# Which of the crystals of two elements has the required maximum zone-centre phonon frequency without LO shift

Among 16 crystals of two elements, we seek one whose maximum zone-centre phonon frequency without LO shift is 216.61 cm⁻¹, to within 30.00 cm⁻¹. Each candidate is calculated in turn with GFN1-xTB, using tblite. The mean atomic mass of each candidate is already known and is listed below.

| candidate | structure | mean atomic mass (u) |
|---|---|---|
| Ge3Sn | P2/m | 84.15 |
| AlP | zinc blende | 28.98 |
| V4C3 | Cmmm | 34.26 |
| Si5Sn3 | Amm2 | 62.07 |
| SiC | P3m1 | 20.05 |
| V2C | Fd-3m | 37.96 |
| SiGe3 | P-6m2 | 61.49 |
| Si7Ge | Cmm2 | 33.65 |
| Si3Ge2 | C2/m | 45.90 |
| SnC7 | P3m1 | 25.35 |
| Si3Sn | R3m | 50.74 |
| SiC | P6_3/mmc | 20.05 |
| SiGe | Amm2 | 50.36 |
| BAs | wurtzite | 42.87 |
| Ge11Pb | P3m1 | 83.84 |
| GeSn | zinc blende | 95.67 |

The choice is guided by a tendency seen in earlier results for crystals of two elements: a higher mean atomic mass mostly goes with a lower maximum zone-centre phonon frequency without LO shift.

1. The search starts at BAs, whose calculated maximum zone-centre phonon frequency without LO shift is 709.42 cm⁻¹.
2. The result exceeds the target. We therefore turn to Ge3Sn, whose mean atomic mass is higher at 84.15 u, and obtain 269.75 cm⁻¹.
3. Too high a value calls for a higher mean atomic mass. The next candidate is GeSn, at 95.67 u, and it yields 228.81 cm⁻¹.

The result matches the target of 216.61 cm⁻¹ within the tolerance, so this is the crystal we were looking for.